The task is to find a crystal among 12 films with (11-20) faces whose electron affinity is 3.669 eV. A deviation of 0.060 eV is allowed. We calculate one candidate after another with PBE in SIESTA. Before these calculations, all structures were relaxed with PBEsol. We start from known values. The table shows the band gap of each candidate, taken from earlier calculations.

```
candidate,crystal structure,film,band gap (eV)
Mg4GaBi(11-20),R-3m,4.7 Å,0.304
Ga3As2P(11-20),P3m1,3.9 Å,1.720
LaAlH6(11-20),R-3m,9.7 Å,2.089
ScInN2(11-20),R-3m,9.8 Å,0.492
Zn3Hg2SeS4(11-20),R3m,4.0 Å,2.500
Ga4InAs2P3(11-20),R3m,4.0 Å,1.779
Na2Li2TeSe(11-20),R3m,4.7 Å,2.664
Al2GaIn2P5(11-20),R3m,6.0 Å,0.569
MgScGaO4(11-20),R3m,4.9 Å,3.158
AlN(11-20),wurtzite,9.4 Å,3.116
Pb5SeS4(11-20),R-3m,4.2 Å,1.743
Ga3Sb2As(11-20),P3m1,8.5 Å,0.792
```

For films with (11-20) faces, earlier results link two properties. A larger band gap mostly comes with a smaller electron affinity. We pick candidates with this in mind. First comes LaAlH6(11-20). The calculated electron affinity is 3.047 eV. This is too low. So we pick a crystal with a smaller band gap: Ga3As2P(11-20), with 1.720 eV. It gives 3.469 eV. The last result is too low. We therefore try Ga3Sb2As(11-20), whose band gap of 0.792 eV is smaller. This gives 3.751 eV. Look at the range of band gap that the search points to. It runs from 0.792 eV to 1.720 eV. This range follows from the results so far and from the rule that guided the search. None of the remaining candidates lies in it. Of all crystals tried in the three runs, Ga3Sb2As(11-20) came nearest, at 3.751 eV. So the search ends without finding the wanted crystal.